## The minimum direct gap of crystals of space group Pnnm: locating a chosen value

Which of 11 crystals of space group Pnnm has a minimum direct gap of 2.576 eV, within 0.200 eV? The minimum direct gap is calculated with r2SCAN in VASP for one candidate at a time. Listed below is the mean atomic mass of every candidate, which is known in advance.

```
candidate  mean atomic mass (u)
LaAuO2                       92
RuSb2                       115
SiSn                         73
CaF2                         26
OsSb2                       145
LaAuSe2                     123
GaHO2                        26
OsSe2                       116
LaAuTe2                     148
LaAuS2                      100
MgCl2                        32
```

Since earlier results for crystals of space group Pnnm show a higher mean atomic mass mostly going with a smaller minimum direct gap, the candidates are chosen accordingly. The search starts with LaAuS2, which gives 1.950 eV. The value falls short, so the choice falls on a lower mean atomic mass: LaAuO2 (92 u) yields 2.646 eV. The crystal thus meets the target within the tolerance, and the search ended.